The target is a maximum zone-centre phonon frequency without LO shift of 317 cm⁻¹ for AlGaSbAs (R3m), with a tolerance of 1 cm⁻¹. We vary the biaxial strain in the (0001) plane and compute each setting with PBE in the unnamed code. The setup permits runs at -0.8, 0, +0.8 and +1.6 %. No intermediate or further settings enter the calculation.

We start at 0 % and obtain 310 cm⁻¹.

The result falls short of the target. We test +1.6 % to learn which way the value moves and get 307 cm⁻¹.

The direction is wrong. We switch to the other side with a run at -0.8 %, which yields 317 cm⁻¹.

This is close enough to the target of 317 cm⁻¹, and the protocol ends after three runs.